Target: a density of 7.18 g/cm³ for AlFeCo2 (Heusler), within 0.01 g/cm³. Setting varied: strain along [111] under uniaxial stress. Method: HSE06 in the unnamed code. The data set covers -1.5, -0.75, 0, +0.75 and +1.5 % and no other settings.

We start at -0.75 %. This gives 7.29 g/cm³. Because stretching a crystal usually lowers its density, a value that is too high calls for a move to 0 %. The run with 0 % gives 7.25 g/cm³. A linear estimate from the last two runs gives about +1.31 %. We run at the nearest setting, +1.5 %, and get 7.13 g/cm³. A linear estimate places the target at about +0.88 %. So the next run is at +0.75 %, which gives 7.18 g/cm³. This matches the target of 7.18 g/cm³ within the tolerance. The search stops after four runs.